The aim was to identify the share of Ru replaced by Ir at which Ru (hcp) has a density of 17.70 g/cm³, within 0.50 g/cm³. To this end, r2SCAN calculations were carried out with the unnamed plane-wave code. No runs are possible at settings other than 0, 25, 50, 75 and 100 %.

A first run at 100 % gave 22.38 g/cm³. The first run sat at the edge of the available settings and exceeded the target. The search therefore moved inward to 75 %, where the result was 20.02 g/cm³. The target is reached at about 50 % according to a straight line through the last two results. At 50 %, the closest available setting, 17.58 g/cm³ was found. The deviation from the target of 17.70 g/cm³ is smaller than the tolerance, and the search was stopped at this point.